### Finding the biaxial strain in the (010) plane that gives SnSiO4 (Cmmm) a chosen density

Using PBE in GPAW, we look for the biaxial strain in the (010) plane that brings the density of SnSiO4 (Cmmm) to 5.61 g/cm³, within 0.01 g/cm³. Keep in mind that the settings are fixed in advance. Only 0, +1, +2 and +3 % can be used.

The search begins with a run at 0 %, which gives 5.71 g/cm³. To correct a value that is too high, we use the fact that stretching a crystal usually lowers its density. This leads to +2 %, and the run gives 5.51 g/cm³. From the last two runs, a linear estimate gives about +1.0 %. The run at +1 %, the nearest setting available, yields 5.61 g/cm³. This is within the tolerance, so the search ends after three runs.